Runs with HSE06 in VASP 6.6.1 are used to locate the biaxial strain in the (100) plane at which the minimum direct gap of Ga2In2Te3Se (Fmm2) equals 0.82 eV, within 0.01 eV. The crystal structures were relaxed beforehand with r2SCAN. Runs can be set up at -3, -1.5, 0 and +1.5 %. Intermediate settings are not possible.

Initial setting -3 %. Result: 0.74 eV.

The starting setting was the end of the available range, and its value was too low. The search can move in one direction only. Next: -1.5 %, giving 0.82 eV. The target was 0.82 eV, and this result is within tolerance. Done.